Here we have 10 crystals of space group C2/m, and we look for one with a band gap of 0.97 eV, within 0.10 eV. The band gap is calculated for one candidate at a time with HSEsol in VASP. Keep in mind that the structures were first relaxed with r2SCAN, and only then were the values calculated with another method. We already have the mean atomic mass for all candidates, as listed here:

| candidate | mean atomic mass (u) |
|---|---|
| Zr2SiGeO8 | 34.3 |
| MnH4Br2O2 | 27.9 |
| Hf2SiGeO8 | 48.8 |
| Hf2N2O | 80.2 |
| Pb3Te2Se | 159.3 |
| Sn2Pb3S5 | 101.9 |
| Mg3Te2Se | 67.8 |
| Na2TaO3 | 45.8 |
| Ti2SiGeO8 | 27.0 |
| ScTaO4 | 48.3 |

Earlier results tell us something useful about crystals of space group C2/m: when the mean atomic mass is higher, the band gap is mostly smaller. This guides which candidate we pick.

1. For ScTaO4, the first one we try, the band gap is 5.11 eV.
2. Too high. So we look for a higher mean atomic mass and choose Pb3Te2Se, at 159.3 u. Its result is 0.98 eV.

This crystal meets the target of 0.97 eV, so no more candidates need to be checked. In total the search took two runs.